I looked for the share of Ag replaced by Cu at which the lattice parameter a of CdAg2I4 (I-42m) comes to 9.390 Å, within 0.030 Å, using PET-OMat-S in UPET 0.3.1. The available settings for runs are 0, 25, 50, 75 and 100 %, and no others.

The first setting is 75 %. The result is 8.870 Å.

That is too low, and one run does not show which way to go, so the second run is at 25 %. It gives 9.220 Å.

Drawing a straight line through the last two results puts the target near 1 %. I ran the nearest setting, 0 %, and got 9.408 Å.

This meets the target of 9.390 Å within the tolerance, and the search stops after three runs.